Calculations with PBE in FLEUR were run for NaScO2 (R-3m) to find the biaxial strain in the (0001) plane giving a minimum direct gap of 4.479 eV, within 0.010 eV. The calculations started from crystal structures that had been relaxed with PBEsol. Runs were limited to 0, +1.5, +3 and +4.5 %, and the answer was sought among these settings only.

The search began with a run at 0 % and a result of 4.740 eV. The first result, obtained at the end of the available range, was too high. Only one direction was left to search, and +1.5 % was tried next. It gave 4.665 eV.

A straight line through the last two runs reached the target at about +5.2 %. The nearest available setting was +4.5 %, which gave 4.475 eV. The value fell within the tolerance around the target of 4.479 eV, which ended the search.